Among 11 crystals that contain platinum, we looked for a crystal whose mean nearest-neighbour distance came to 2.642 Å, to within 0.020 Å, running PET-OMAD-S in UPET 0.3.1 for one candidate at a time.

For every candidate the mean atomic mass was on hand from the start, listed in the table below.

```
candidate            mean atomic mass (u)
NiPdPt2Si4 (Pm)                        83
Pt2Bi3Sb (P2_1)                       190
Ti4PdPt3Sn4 (P-43m)                   113
Co4CuPt3O8 (R-3m)                      63
Cu5Pt3 (R-3m)                         113
Al3Pt2 (P-3m1)                         94
Ni3Pd2PtSi3 (Amm2)                     74
Lu3In2Pt3Sn (Amm2)                    162
AgPtRh3 (R3m)                         122
PtSi (rock salt)                      112
NbPtSi2 (Pmmm)                         86
```

For crystals that contain platinum, earlier results suggested that when the mean atomic mass was higher, the mean nearest-neighbour distance was mostly larger too. That steered the choice.

1. First up was NiPdPt2Si4. Its mean nearest-neighbour distance was 2.375 Å.
2. To bring the value up, the next pick had a higher mean atomic mass. It was AgPtRh3, whose mean atomic mass was 122 u, and the result was 2.677 Å.
3. That was too high, so the next crystal had a lower mean atomic mass. It was Ti4PdPt3Sn4, with 113 u, and it gave 2.641 Å.

This was the crystal we wanted, so we stopped there.